Which biaxial strain in the (0001) plane gives In2SbP (R-3m) the Fermi velocity we want

You want to know what biaxial strain in the (0001) plane brings the Fermi velocity of In2SbP (R-3m) to 7.701 ×10⁵ m/s, give or take 0.010 ×10⁵ m/s. I find out with PBEsol in VASP 6.6.1. The available runs cover 0, +1, +2 and +3 %, with nothing in between.

My first run is at 0 %. It gives 8.118 ×10⁵ m/s. The first run was made at an extreme of the available settings, and the value obtained was too high. Only the settings on one side therefore remain, and +1 % is taken next. It gives 7.876 ×10⁵ m/s. A straight line through the last two runs reaches the target at about +1.7 %. The nearest setting available is +2 %, and it gives 7.729 ×10⁵ m/s.

Since the last step goes the right way without getting there, I try +3 %, further on, and get 7.696 ×10⁵ m/s. That is within the tolerance, and the search stops here. Interpolating between the results, I estimate exactly 7.701 ×10⁵ m/s at about +2.85 %.